**Search over isotropic strain for a set shortest interatomic distance of TaN (rock salt)**

At what isotropic strain does the shortest interatomic distance of TaN (rock salt) reach 2.164 Å, within 0.003 Å? To be settled by PBE calculations in the unnamed code. The available settings are -2.44, -1.91, -1.62, -1.45, -0.74, 0, +2.24, +3.04 and +3.78 %. No runs are possible between or beyond them.

Starting at 0 % gives 2.209 Å. The result is too high, and stretching the lattice lengthens the bonds. Moved to −1.45 % accordingly, which gives 2.177 Å. From a linear estimate the target lies at about −2.04 %. The run at −1.91 %, as near as is available, gives 2.166 Å. This is close enough to 2.164 Å, so the search ends here, after three runs.